Which biaxial strain in the (100) plane gives AlB3N4 (P-4m2) the right density

We want to find the biaxial strain in the (100) plane at which AlB3N4 (P-4m2) has a density of 3.433 g/cm³, give or take 0.008 g/cm³. To get there, we run MACE-MPA-0 in MACE. We can only run it at -2.25, -1.5, -0.75 and 0 %, so those are the settings to pick from.

We start at 0 % and get 3.416 g/cm³. So far the result is too low. The physics helps here: stretching a crystal usually lowers its density. Following that, we pick -1.5 %, which comes out at 3.498 g/cm³. The results at -1.5 % and 0 % straddle the target, so we go to -0.75 %, between the two, and get 3.457 g/cm³. No available setting hits the target. The results for -0.75 % and 0 %, which are next to each other, lie on either side of 3.433 g/cm³, but both fall outside the tolerance. The closest is 0 %, with 3.416 g/cm³. Linear interpolation between them gives about -0.31 %.